Matching a required density of WMoSeS3 (P3m1) through the biaxial strain in the (0001) plane

For WMoSeS3 (P3m1), the biaxial strain in the (0001) plane was varied to bring the density to 7.482 g/cm³, within 0.020 g/cm³. Each run was a PET-OMAD-S+D3(BJ) calculation in UPET 0.3.1. Because runs were possible at -2.25, -1.5, -0.75 and 0 % only, the search was restricted to this set of settings.

The first setting tried was 0 %, and the result was 7.435 g/cm³.

At this point the value was too low. From physics, stretching a crystal usually lowers its density. Following this, -0.75 % was run next and gave 7.525 g/cm³. In the end no available setting worked. The target, 7.482 g/cm³, was between the values from -0.75 % and 0 %, and both missed the tolerance. The best of these was -0.75 % at 7.525 g/cm³. A linear fit between the two results suggested about -0.39 %.